# Finding the biaxial strain in the (001) plane at which Y2TeO2 (I4/mmm) reaches a target mean nearest-neighbour distance

Find the biaxial strain in the (001) plane at which Y2TeO2 (I4/mmm) has a mean nearest-neighbour distance of 2.470 Å, within 0.002 Å. The runs use CHGNet 0.3.0+D3(BJ) in the chgnet package. Only the settings -1, 0, +1 and +2 % can be used for runs.

A first run at 0 % yields 2.473 Å. So far the result is too high, and stretching a crystal usually moves its atoms apart. This points to −1 %, which gives 2.465 Å. The search ends without a match: −1 % and 0 % are neighbouring settings whose results bracket 2.470 Å, yet both miss the tolerance. Closest is 0 % (2.473 Å). Linear interpolation places 2.470 Å at about −0.4 %.